To find where the transverse strain of KF (rock salt) comes to 0.36 %, within 0.03 %, we vary the strain along [001] under uniaxial stress and calculate each setting with PBE+D3(BJ) in the unnamed plane-wave code. Each candidate setting must come from this list: -2, -1, +1 and +2 %.

The first run, at +2 %, gives −0.30 %. The current value is too low. It is known that a crystal that is stretched in one direction usually shrinks across it, so the search shifts to −1 % and finds 0.16 %. A linear estimate places the target around −2.3 %. We take the nearest setting, −2 %, and obtain 0.34 %. This one is within the tolerance, and the search finishes.